Finding the pressure that gives Cu (hcp) the wanted lattice parameter c

Question: which pressure brings the lattice parameter c of Cu (hcp) to 4.13 Å, within 0.01 Å? We use EAM calculations in LAMMPS to find out. You can run the calculation at 0, 3, 6 and 9 GPa, but at no other setting.

The first run is at 6 GPa. It gives 4.16 Å.

With 9 GPa we get 4.13 Å. We chose this setting because the last value was too high and pressure usually shortens the lattice parameters. We are close enough to 4.13 Å now, so we stop. In total we made two runs.